Determination of the strain along [0001] under uniaxial stress at which Si5SnC6 (P3m1) attains a target minimum direct gap

The aim was to find the strain along [0001] under uniaxial stress at which the minimum direct gap of Si5SnC6 (P3m1) reached 2.60 eV within 0.01 eV. This was determined from GFN1-xTB calculations in tblite. The grid of settings comprised 0, +1.5, +3 and +4.5 % only.

The initial setting was 0 %, giving 2.67 eV. The starting run was made at the end of the available range, and its value was too high. Only settings on one side were left, and +1.5 % was tried next. It gave 2.60 eV. The result met the target of 2.60 eV within the tolerance, so no further runs were made.